## Crystals that contain aluminium with a prescribed band gap

The question is which of 14 crystals that contain aluminium has a band gap of 4.661 eV, within 0.200 eV. The band gap is calculated with PBE0 in VASP 6.6.1, one candidate at a time. Before these calculations, the structures were relaxed with PBEsol. The candidates and their known mean atomic mass are these:

| candidate | mean atomic mass (u) |
|---|---|
| AlInCu2Te4 (I-4) | 97.41 |
| ScAlIn2N4 (Cmmm) | 44.70 |
| Al2In2Bi3P (Pmm2) | 117.69 |
| RbKAl2F8 (Cmmm) | 27.54 |
| Li2AlGaTe4 (Pc) | 77.62 |
| AlSb (zinc blende) | 74.37 |
| ScAlGaInO6 (Cm) | 35.25 |
| Al2In3P4N (R3m) | 53.63 |
| InAlSb2 (R3m) | 96.33 |
| AlAs (zinc blende) | 50.95 |
| Al4As3P (Pmm2) | 45.46 |
| AlInO3 (P6_3/mmc) | 37.96 |
| Al2In3As5 (Imm2) | 77.30 |
| YSc4AlInN7 (Cm) | 36.33 |

In crystals that contain aluminium, as earlier results show, the band gap mostly falls as the mean atomic mass rises, being smaller where the mean atomic mass is higher, and the choice follows this.

1. First, ScAlGaInO6 is calculated, giving 5.361 eV.
2. Since the result lies above the target, the next candidate should have a higher mean atomic mass. The choice is ScAlIn2N4 (44.70 u), giving 2.941 eV.
3. The last two results, joined by a straight line, point to a mean atomic mass of about 37.98 u. Of the remaining crystals, AlInO3, with 37.96 u, is closest and gives 4.750 eV.

This crystal matches the target, and the search ends here.